# Setting the volume per atom of Mg2ScPO2 (I4/mmm) through the pressure

For Mg2ScPO2 (I4/mmm), the pressure is sought at which the volume per atom comes to 12.2 Å³ within 0.1 Å³. The runs use r2SCAN in VASP. Calculations are available only at the following settings: 0, 4, 8 and 16 GPa.

The first run, at 0 GPa, gives 13.6 Å³. It is known that pressure lowers the volume per atom. As the value is too high, the search moves to 8 GPa and obtains 12.8 Å³. A straight line through the two latest runs gives about 14.0 GPa. Rounded to the nearest setting, 16 GPa, the run yields 12.2 Å³. The result meets the target of 12.2 Å³ within the tolerance, so no further run is needed. The search took three runs.

The runs appear in the table below in the order in which they were carried out.

\begin{tabular}{lr}
\hline
pressure (GPa) & volume per atom (Å³) \\
\hline
0 & 13.6 \\
8 & 12.8 \\
16 & 12.2 \\
\hline
\end{tabular}